Finding the pressure that gives Zn2Cd3HgTe6 (P3m1) the wanted minimum direct gap

The aim here is to find the pressure at which Zn2Cd3HgTe6 (P3m1) has a minimum direct gap of 0.43 eV, within 0.02 eV. The calculations use BLYP in SIESTA. For the structures, we relied on a prior relaxation with PBE. We only have calculations at 0, 1.5, 3, 4.5 and 6 GPa, so those are the settings to choose from.

The search begins at 0 GPa, with a result of 0.34 eV. At the end of the range, the first run gave a value that is too low. That leaves settings on one side only. Next is 3 GPa, which gives 0.53 eV.

A linear estimate from the last two runs points to about 1.4 GPa. We use 1.5 GPa, the closest setting available, and get 0.44 eV. This lands within the tolerance around the target of 0.43 eV, so no further runs are needed.